**Search among crystals that contain manganese for a set Fermi velocity**

This entry records a search among 12 crystals that contain manganese for one with a Fermi velocity of 2.464 ×10⁵ m/s, within 0.100 ×10⁵ m/s. Candidates are calculated one after another with PBE, using the unnamed plane-wave code. The candidates and their volume per atom, taken from earlier calculations, are shown below.

```
candidate,structure,volume per atom (Å³)
Ti2MnCo,P4/mmm,13.109
MnFeCoNi,P4mm,11.900
Mn2FeCo,F-43m,11.411
MnNi2Sn,Heusler,13.899
ScTaMnCo,P4mm,14.855
MnAl2Ag,P4/mmm,14.851
MnFe3,P4/mmm,11.259
MnS,rock salt,16.479
MnAs,NiAs type,16.007
Mn2Ni,I4/mmm,10.930
MnAg2Sn,Heusler,18.799
MnCoRu2,Imm2,12.848
```

Candidates are picked using a trend seen in earlier results for crystals that contain manganese, where a larger volume per atom mostly goes with a higher Fermi velocity.

The first candidate is MnNi2Sn, with a Fermi velocity of 4.511 ×10⁵ m/s.

Too high, so Mn2Ni is chosen next for its smaller volume per atom of 10.930 Å³. Its result is 2.551 ×10⁵ m/s.

This crystal is therefore the one that was looked for, and no further candidates need checking.